## Finding a crystal with a chosen minimum direct gap among crystals of space group I4/mmm

Using HSE03 in the unnamed plane-wave code, we calculate the minimum direct gap of 9 crystals of space group I4/mmm, one at a time, until we find one at 5.255 eV within 0.100 eV. The crystal structures had been relaxed beforehand with PBE.

The table below lists the mean atomic mass of each candidate, which is already known.

\begin{tabular}{lr}
\hline
candidate & mean atomic mass (u) \\
\hline
Y2ScAlN4 & 38.2 \\
Sc3Ga2N5 & 34.4 \\
Sc3In2N5 & 43.5 \\
Sr4Hf3O10 & 61.5 \\
Sr4Ti3O10 & 38.5 \\
SrLi2Ta2O7 & 47.9 \\
Sc3Al2N5 & 25.9 \\
Y2ScInN4 & 49.2 \\
YAlIn2N4 & 50.2 \\
\hline
\end{tabular}

For crystals of space group I4/mmm, earlier results point to a simple trend: the mean atomic mass and the minimum direct gap tend to rise together, so a higher mean atomic mass mostly means a larger minimum direct gap. That trend guides our choice.

We begin with Sc3Ga2N5, which gives 1.371 eV.

The result is below the target. We therefore move to a higher mean atomic mass and try Sr4Hf3O10 (61.5 u), which gives 5.241 eV.

This crystal matches the target of 5.255 eV, so the search ends after two runs.